Which share of Fe replaced by Co gives TiFe (CsCl type) the wanted volume per atom

Target: a volume per atom of 13.14 Å³ for TiFe (CsCl type), within 0.02 Å³. The share of Fe replaced by Co is varied. Runs use PET-OMat-S in UPET. Runs are available only at 0, 25, 50, 75 and 100 %.

First run: 50 %, giving 13.05 Å³. The value is below the target. With one run the direction is not known, so the second run is at 100 %. Result: 13.26 Å³. By a straight line through the last two results, the target lies near 71 %. So the next run is at 75 %. It gives 13.14 Å³. This meets the target of 13.14 Å³. No further runs.